Among 15 crystals of three elements, one with a minimum direct gap of 6.049 eV, within 0.200 eV, is sought. Candidates are calculated one at a time with PBEsol+D3(BJ) in GPAW 26.7.0. Structural relaxation had been carried out separately, with PBEsol. The mean atomic mass of each candidate is already known and is listed below.

```
candidate  structure  mean atomic mass (u)
MgZnO2            Cm                 30.42
Zn3SeS2        I-4m2                 56.54
Zn5TeSe4        Imm2                 77.04
Al4SeS3           Pm                 35.38
Si2CO6          C222                 18.24
AlHSe2          Pnma                 46.48
Al2GaN3         Immm                 27.62
GaAlSb2         P3m1                 85.06
GaAlP2         P-4m2                 39.66
ZnSnN2        Pna2_1                 53.03
CaSO4         I4_1/a                 22.69
Cu7AuO4         P2/m                 58.82
AlGaO3          R-3c                 28.94
In2Ge2O7       Fd-3m                 44.26
SrCa3F8        Pm-3m                 29.99
```

Earlier results for crystals of three elements show that those with a higher mean atomic mass mostly have a smaller minimum direct gap. The choice of candidate follows this rule.

First, AlHSe2 is calculated, giving 2.048 eV. This result is too low, so a crystal with a lower mean atomic mass is taken next: Si2CO6, with a mean atomic mass of 18.24 u. It gives 6.060 eV. This crystal is therefore the one sought, found after two runs.